Runs with PET-OMAD-S in UPET are used to pin down the pressure at which the longitudinal speed of sound of Ru (hcp) equals 6.79 km/s, to within 0.01 km/s. For reference, the available settings are 0, 1.5, 3 and 4.5 GPa, and no others.

A first calculation at 1.5 GPa comes out at 6.83 km/s. That is too high, and one run does not show which way to go, so a second run is made at 0 GPa. It gives 6.79 km/s. Inside the tolerance, so no further runs are needed. Two runs in all.